The question was which of 12 crystals of four elements has a maximum zone-centre phonon frequency without LO shift of 192.5 cm⁻¹, within 20.0 cm⁻¹. We calculated the maximum zone-centre phonon frequency without LO shift for one candidate at a time with PET-OMAD-S in UPET. Values of volume per atom for all candidates were available from earlier calculations:

```
candidate	structure	volume per atom (Å³)
Ga5Sb2As2P	R3m	24.4
HfTaVC3	Imm2	10.7
InAg9AuSn	P4mm	17.5
ZrTaNbSi6	P2	14.9
LaScGaN3	I4mm	13.3
Zn2Cd3HgTe6	Cm	32.1
Li2TaAsO6	R-3	9.7
Ru2MoSi4Ge2	Cm	14.0
HfTaNb2C4	I-4m2	11.3
Cu2HgPbTe4	I-42m	30.4
CaSnPN	R3m	17.1
Al2In2Sb3N	R3m	26.3
```

The choice followed earlier results for crystals of four elements, in which a larger volume per atom was mostly accompanied by a lower maximum zone-centre phonon frequency without LO shift.

First calculated was CaSnPN, with a maximum zone-centre phonon frequency without LO shift of 390.3 cm⁻¹. Since the result was too high, we chose Al2In2Sb3N, with a larger volume per atom (26.3 Å³). Its result was 701.2 cm⁻¹. The result of Al2In2Sb3N moved away from the target despite its volume per atom, so the rule of thumb did not hold here. We continued. Since the result was too high, we chose Zn2Cd3HgTe6, with a larger volume per atom (32.1 Å³). Its result was 175.7 cm⁻¹. It was within the tolerance, so this crystal was the one sought and the search stopped.